For SiGe3O8 (P2/m), the lattice parameter a depends on the share of O replaced by N. We look for the setting that gives 4.424 Å, within 0.002 Å, using PBE in Quantum ESPRESSO 7.5. Not every setting can be computed. The runs are limited to 0, 3.12, 6.25 and 12.5 %.

The search begins at 0 %, and this run gives 4.421 Å.

The opening run, at one extreme of the settings, fell short of the target. Because of this, only settings on one side are left. We try 6.25 % next and obtain 4.437 Å.

With the target between the results at 0 % and 6.25 %, the obvious next step is 3.12 %. It yields 4.429 Å.

The settings 0 % and 3.12 % are neighbours, and the target of 4.424 Å lies between their results. Neither result is within the tolerance, though. The closest is 0 %, with 4.421 Å. A straight line between the two results reaches the target at about 1.2 %.